### Selecting one of the crystals that contain tungsten by its maximum zone-centre phonon frequency without LO shift

The search looks among 13 crystals that contain tungsten for one with a maximum zone-centre phonon frequency without LO shift of 234.6 cm⁻¹, within 30.0 cm⁻¹. Each candidate is calculated in turn with SevenNet-l3i5 in SevenNet. The following table shows the mean nearest-neighbour distance for each candidate, taken from earlier calculations.

\begin{tabular}{lr}
\hline
candidate & mean nearest-neighbour distance (Å) \\
\hline
ZrTiW2Si4 (Pmm2) & 2.59 \\
NbW (CsCl type) & 2.81 \\
WSiGe (Cm) & 2.66 \\
W2SiGeO8 (Cmm2) & 1.89 \\
MnFeW4B4 (P4/m) & 2.14 \\
WMoSi2Ge2 (Cm) & 2.66 \\
Pd4W (I4/m) & 2.72 \\
Ti2VWSi4 (Pmm2) & 2.57 \\
TiWO5 (Amm2) & 1.91 \\
CdCuW2O8 (P2) & 1.92 \\
WMo2 (Fmmm) & 2.74 \\
HfW2 (cubic Laves) & 2.85 \\
TaW6 (Fmmm) & 2.75 \\
\hline
\end{tabular}

Earlier results for crystals that contain tungsten show that those with a larger mean nearest-neighbour distance mostly have a lower maximum zone-centre phonon frequency without LO shift. This trend guided the choice of candidates.

The first candidate is WSiGe. Its maximum zone-centre phonon frequency without LO shift is 437.8 cm⁻¹.

The result is too high. The next crystal, HfW2, has a larger mean nearest-neighbour distance of 2.85 Å. It yields 244.6 cm⁻¹.

This crystal is therefore the one sought.